## Finding the pressure at which Ti2Ga (P6_3/mmc) reaches a target maximum zone-centre phonon frequency without LO shift

To find the pressure that brings the maximum zone-centre phonon frequency without LO shift of Ti2Ga (P6_3/mmc) to 313 cm⁻¹ (tolerance 1 cm⁻¹), we ran a series of LDA calculations in the unnamed plane-wave code. Within this study, runs can be made at 0, 2.5, 5 and 7.5 GPa and at no other setting.

At 0 GPa, the initial calculation yields 308 cm⁻¹. 5 GPa was tried next, because the first run, made at the end of the range of settings, gave a value that was too low and left candidates on one side only. It gave 322 cm⁻¹. From a straight line through the two most recent points, the target lies at roughly 1.8 GPa. At 2.5 GPa, the closest setting available, we obtain 315 cm⁻¹. The search ended without a match. Although the target of 313 cm⁻¹ falls between the results for 0 GPa and 2.5 GPa, which are adjacent settings, both lie outside the tolerance. Of the two, 2.5 GPa comes closest (315 cm⁻¹). A straight line between them reaches the target at roughly 1.8 GPa.